**Search for a target Young's modulus among crystals of space group P-4m2 that contain molybdenum**

The question is which of 9 crystals of space group P-4m2 that contain molybdenum has a Young's modulus within 3 GPa of 155 GPa. PET-OMat-S calculations in UPET are done for one candidate at a time.

From earlier calculations, the formation energy of each candidate is known. The values are given in the following table.

```
candidate   formation energy (eV/atom)
Li12ReMoN8                       -0.75
Li12MoTeN8                       -0.60
Ga2FeMoGe2                       -0.02
MoSiC2                            0.36
TaPt2Mo5                         -0.19
TiV3Mo8                           0.27
Hf3TiMo8                         -0.12
Hf2TiVMo8                         0.01
Pt2WMo5                          -0.10
```

Earlier results for crystals of space group P-4m2 that contain molybdenum show that those with a higher formation energy mostly have a lower Young's modulus. This was used to guide the choice.

For the first candidate, Pt2WMo5, the result is 209 GPa. The result is too high, so a crystal with a higher formation energy is chosen next: MoSiC2, with 0.36 eV/atom. It gives 150 GPa. A straight line through the last two results puts the target at a formation energy of about 0.32 eV/atom. Of the candidates left, TiV3Mo8 comes nearest, with 0.27 eV/atom, and it gives 135 GPa. The rule of thumb fails for TiV3Mo8, whose result is further from the target. So the formation energy is not the only relevant quantity. Because the result is too low, Hf2TiVMo8 is calculated next, as its formation energy of 0.01 eV/atom is lower. It gives 156 GPa. Since the result agrees with 155 GPa, this crystal is the one that was looked for.